Target: a minimum direct gap of 3.128 eV for ZrTi3O8 (Pm), within 0.005 eV. Setting to vary: strain along [100] under uniaxial stress. Each value is calculated with PBEsol in Quantum ESPRESSO. Only -2, -1, 0, +1 and +2 % can be used as settings.

Starting at −2 % gives 3.220 eV. The first run used the setting at one end of the range, and its value came out too high. Only settings on one side remain, so −1 % is next. It gives 3.217 eV. The direction is right, so we keep going. At 0 %, the result is 3.192 eV. A straight line through the last two runs reaches the target at about +2.6 %. The nearest available setting is +2 %. It gives 3.127 eV. This meets the target of 3.128 eV. The search took four runs.